Determination of the biaxial strain in the (001) plane at which TiCoAuMo (P4mm) attains a specified mean nearest-neighbour distance

Which biaxial strain in the (001) plane gives TiCoAuMo (P4mm) a mean nearest-neighbour distance of 2.6135 Å, to a tolerance of 0.0010 Å? Runs with PBE in CP2K settle the question. The available runs are limited to the settings -1.6, 0, +0.8 and +1.6 %.

A first run at +1.6 % gives 2.6409 Å. The last value was too high, and stretching a crystal usually moves its atoms apart. Accordingly, 0 % is tried next and yields 2.6257 Å. A straight line through the last two runs reaches the target at about -1.28 %. The nearest available setting, -1.6 %, gives 2.6134 Å. With 2.6134 Å at -1.6 %, the result is within tolerance, and the search ends after three runs.